To find the strain along [100] under uniaxial stress that gives Hf6CN5 (C2/m) a uniaxial stress of 7.7 GPa within 0.8 GPa, I ran r2SCAN calculations in VASP 6.6.1. Settings other than -1.6, -0.8, +0.8 and +1.6 % cannot be run.

I started at +0.8 %, which gives 4.0 GPa. The value so far is too low. Since more stretching needs more tensile stress, the next run was +1.6 %, which gave 7.7 GPa. The result is within the tolerance. The search is finished after two runs.